The biaxial strain in the (111) plane is adjusted until the minimum direct gap of AlAs (zinc blende) lies within 0.020 eV of 1.918 eV. Each run uses PBEsol as implemented in GPAW 26.7.0. Each calculation must use one of the settings -0.8, 0, +0.8 and +1.6 %. Settings outside this list are not available.

The first run, at 0 %, gives 1.883 eV. The first value falls below the target. A second run at +0.8 % is needed to find the direction, and it gives 1.722 eV. The search must go the other way. The run at -0.8 % gives 1.929 eV. With this result, the target of 1.918 eV is met within the tolerance. The search is complete.